Which of 10 crystals of space group P-4m2 that contain oxygen has a band gap of 4.6 eV, within 0.1 eV? We calculate the band gap for one candidate at a time, with r2SCAN in VASP. Earlier work gives us the formation energy for all candidates. The table collects them.

| candidate | formation energy (eV/atom) |
|---|---|
| Ba3Ca3AlBiO2 | -1.50 |
| Hf3GeO8 | -3.22 |
| Ba3Ca3GaBiO2 | -1.55 |
| SiSn3O8 | -1.74 |
| Ba3Ca3InBiO2 | -1.59 |
| Zr3HfO8 | -3.80 |
| Cs2K3LiTeO2 | -1.27 |
| TaBiO4 | -2.16 |
| BaLiCuO2 | -1.84 |
| ScTaO4 | -3.36 |

Earlier results for crystals of space group P-4m2 that contain oxygen show that those with a higher formation energy mostly have a smaller band gap. We use this to guide the choice.

Candidate one is ScTaO4. The calculation gives 3.0 eV. Too low. Zr3HfO8 has a lower formation energy, -3.80 eV/atom. Its result is 4.7 eV. So this crystal is the one we want. The search ends.